# Tuning the lattice parameter a of Cu (fcc) by share of Cu replaced by Pt

The aim is to find the share of Cu replaced by Pt that gives Cu (fcc) a lattice parameter a of 3.6788 Å, to within 0.0200 Å. Runs with PBEsol in GPAW 26.7.0 settle the question. Runs are available only at the following settings: 0, 25, 75 and 100 %.

At 0 %, the starting point, the result is 3.5787 Å. Since the first value, taken at one end of the available settings, was too low, the remaining candidates all lie on a single side. Next comes 25 %, and it gives 3.6778 Å. That is within the tolerance of the target, so the search ends after two runs in total.